At which share of S replaced by O does the mean nearest-neighbour distance of Zn2AlAgS4 (I-42m) reach 2.030 Å within 0.020 Å? Determined by calculations with r2SCAN in the unnamed code. Of all settings, only 0, 25, 50, 75 and 100 % can be used for runs.

Starting at 0 %, the result is 2.314 Å. 50 % is tried next, as the first run, made at the outermost setting, came out too high and left settings on one side only. Result: 2.042 Å. This meets the target: 2.042 Å at 50 %, reached in two runs.